# Which of the crystals with the Heusler structure meets a target Debye temperature

Target: a Debye temperature of 645 K, within 20 K. Candidates: 11 crystals with the Heusler structure. Method: r2SCAN in the unnamed plane-wave code, one calculation per candidate.

Here is the volume per atom for each candidate, taken from earlier calculations.

```
candidate  volume per atom (Å³)
VRuGe2                     14.2
TiAlNi2                    12.5
LiSc2Rh                    17.5
Ac2ZnGe                    29.6
LiCo2Si                     9.9
TiAl2Pt                    14.9
LiAl2Rh                    13.5
MnGaCo2                    11.4
TiBeCo2                    10.6
InFeCo2                    13.1
Al2FeRh                    12.4
```

Earlier results for crystals with the Heusler structure show that those with a larger volume per atom mostly have a lower Debye temperature, which helps guide the choice. Candidate one is TiAlNi2, and it gives 488 K. That is too low, so a crystal with a smaller volume per atom is next: LiCo2Si, whose volume per atom is 9.9 Å³. It gives 705 K. A straight line through the last two results puts the target at a volume per atom of about 10.6 Å³. Of the crystals left, TiBeCo2 comes nearest, at 10.6 Å³, and gives 646 K. That matches 645 K closely enough, so this crystal is the one.